The question here is which strain along [001] under uniaxial stress gives RbKNb2O6 (P4/mmm) a mean nearest-neighbour distance of 2.1690 Å, to within 0.0008 Å. Calculations with r2SCAN, run in VASP, are used to answer it. We can perform runs at -1.6, -0.8, 0, +0.8 and +1.6 %, but at no other settings.

A first calculation at 0 % returns 2.1749 Å. The value so far is too high. Since stretching a crystal usually moves its atoms apart, the next run moves to -1.6 %, which gives 2.1617 Å. A linear estimate from the last two points puts the target near -0.72 %, so the run is made at -0.8 %, the closest setting available, and gives 2.1688 Å. The deviation from the target is now within the tolerance. The search therefore ends after three runs.